# Searching crystals of three elements for a wanted transverse speed of sound

We look among 10 crystals of three elements for one with a transverse speed of sound of 2.600 km/s, within 0.100 km/s. Each candidate is calculated separately with PBEsol in VASP 6.6.1.

Before starting, it helps to collect what earlier calculations tell us about the volume per atom of each candidate:

```
candidate  structure  volume per atom (Å³)
In2BiAs        I-42d                 32.70
AlPS4            I-4                 21.92
Ge3Te2Se      I4/mmm                 24.37
NbAlC2          R-3m                 10.33
TiSnS4           I-4                 25.26
Mg2Sc6O        Fm-3m                 20.30
Nb2Mo3N5       P-6m2                 10.21
MnCoNi6       P4/mmm                 10.65
Si2SnC3       P6_3mc                 12.12
HgCN2           R-3m                 13.93
```

Among crystals of three elements, a larger volume per atom has so far mostly gone with a lower transverse speed of sound. This guides the choice of the next candidate.

The first candidate is NbAlC2, and its transverse speed of sound comes out as 4.922 km/s.

That is too high, so the next candidate has a larger volume per atom: Ge3Te2Se, with 24.37 Å³. It gives 2.682 km/s.

The search ends here, since this is the crystal we wanted.